**Searching crystals that contain oxygen for a target volume per atom**

This section searches 13 crystals that contain oxygen for one whose volume per atom is 13.584 Å³, within 0.300 Å³. Each candidate is calculated in turn with LDA in VASP.

The following table lists the candidates and their mean atomic masses, which are already known.

| candidate | structure | mean atomic mass (u) |
|---|---|---|
| LuScAs2O8 | I-4m2 | 41.48 |
| BaSrRuO4 | I4mm | 55.72 |
| SiO2 | Ima2 | 20.03 |
| GaPO4 | P3_121 | 27.45 |
| LiInTeO | Pmm2 | 66.34 |
| Li2SO3 | Cc | 15.66 |
| SrSnO3 | R-3c | 50.87 |
| Sr3ZrHf2O9 | Cmmm | 57.00 |
| LaY2ScSi4O14 | C2 | 31.73 |
| Tl2CO | P3m1 | 109.19 |
| MgZn2O3 | P3m1 | 33.84 |
| ZrTiO4 | P-4m2 | 33.85 |
| Al3InO6 | C2/m | 29.18 |

Earlier results for crystals that contain oxygen show that those with a higher mean atomic mass mostly have a larger volume per atom. This guides the choice of the next candidate.

Al3InO6 is calculated first. Its volume per atom is 10.500 Å³. The result is too low. Turning to a higher mean atomic mass, the next candidate is SrSnO3 (50.87 u), which gives 12.999 Å³. A straight line through the last two results puts the target at a mean atomic mass of about 55.95 u. Of the candidates left, BaSrRuO4 comes nearest (55.72 u), and it gives 13.784 Å³. The search ends here, as this crystal is the one that was looked for.